Task: find which of 9 crystals of space group I4/m that contain oxygen has a mean nearest-neighbour distance of 2.0607 Å, within 0.0040 Å. The mean nearest-neighbour distance is calculated for one candidate at a time with MACE-MPA-0 in MACE. The mean atomic mass is available for all candidates beforehand:

```json
[
  {"candidate": "Sr2TaBiO6", "mean atomic mass (u)": 66},
  {"candidate": "HfSnPb2O6", "mean atomic mass (u)": 81},
  {"candidate": "ScTaPb2O6", "mean atomic mass (u)": 74},
  {"candidate": "Sr2YSbO6", "mean atomic mass (u)": 48},
  {"candidate": "Sr2PtWO6", "mean atomic mass (u)": 65},
  {"candidate": "Ba4CaO5", "mean atomic mass (u)": 67},
  {"candidate": "Sr2CaWO6", "mean atomic mass (u)": 50},
  {"candidate": "Sr2LiReO6", "mean atomic mass (u)": 46},
  {"candidate": "Mg2ZrSnO6", "mean atomic mass (u)": 35}
]
```

The choice is guided by earlier results for crystals of space group I4/m that contain oxygen: a higher mean atomic mass there mostly comes with a larger mean nearest-neighbour distance.

The search starts with Sr2TaBiO6, whose mean nearest-neighbour distance comes out as 2.1661 Å.

Too high. A candidate with a lower mean atomic mass is next, Sr2CaWO6 (50 u), which gives 2.1188 Å.

The result lies above the target, so the search moves to a lower mean atomic mass. Sr2LiReO6, at 46 u, gives 2.0624 Å.

The search stops here, since this crystal matches 2.0607 Å.